## Finding the biaxial strain in the (010) plane that gives MgZn2CdS4 (Amm2) a target minimum direct gap

The search looks for the biaxial strain in the (010) plane that brings the minimum direct gap of MgZn2CdS4 (Amm2) to 1.602 eV within 0.020 eV, using WC calculations in SIESTA 5.4.2. Before these calculations, each structure was relaxed with r2SCAN. Each run must use one of the following settings: 0, +1.2, +2.4 and +3.6 %.

The first run, at +1.2 %, gives 1.890 eV.
The result lies above the target, and a single run gives no direction. The run at +3.6 % gives 1.597 eV.
This meets the target 1.602 eV within the tolerance. The search ends here, after two runs.